We search 14 crystals that contain lanthanum for one with an elastic constant C11 of 53.6 GPa within 10.0 GPa, calculating elastic constant C11 with PET-OMat-S in UPET for one candidate at a time. Previously calculated volumes per atom for all candidates are as follows.

| candidate | structure | volume per atom (Å³) |
|---|---|---|
| La2CuAu | P4/mmm | 25.9 |
| NaLaW2Se8 | I-4 | 28.8 |
| LaCoCuSi2 | I-4m2 | 16.6 |
| La2TiRuO6 | R-3 | 12.4 |
| LaMgTl | P-62m | 28.9 |
| LaPd2As2 | P4/mmm | 20.0 |
| LaGa3Rh | I4mm | 20.2 |
| La3In | Cu3Au type | 32.6 |
| LaCdIr | P-62m | 23.4 |
| LaOs3Sn2 | P6/mmm | 20.4 |
| LaTi2BiO6 | P4/mmm | 12.6 |
| LaBi | rock salt | 37.0 |
| LaPdSb2 | P4/nmm | 26.0 |
| LaGa5Ir | P4/mmm | 19.9 |

Among crystals that contain lanthanum, previous calculations indicate that those with a larger volume per atom mostly have a lower elastic constant C11, which is used to select the next candidate.

1. The first candidate, LaGa5Ir, gives an elastic constant C11 of 161.1 GPa.
2. The next candidate, LaMgTl, has a larger volume per atom of 28.9 Å³, chosen because the last result was too high. Its result is 72.3 GPa.
3. From a linear fit to the last two results, the target corresponds to a volume per atom near 30.8 Å³. La3In, at 32.6 Å³, is calculated next: 47.9 GPa.

With this result, the crystal matching the target of 53.6 GPa is found.